Adjustment of pressure to reach a specified mean nearest-neighbour distance for SnAs (rock salt)

This search addresses the pressure at which SnAs (rock salt) attains a mean nearest-neighbour distance of 2.8135 Å (tolerance 0.0020 Å), using ABINIT at the LDA level. Only the settings 0, 1, 2, 3 and 4 GPa were accessible to the calculations.

At 0 GPa, a value of 2.8348 Å is obtained.

The current value was too high. Given that pressure usually brings the atoms closer together, a run at 2 GPa was carried out, and 2.8121 Å was found.

The tolerance is therefore satisfied, and the search was completed after two runs.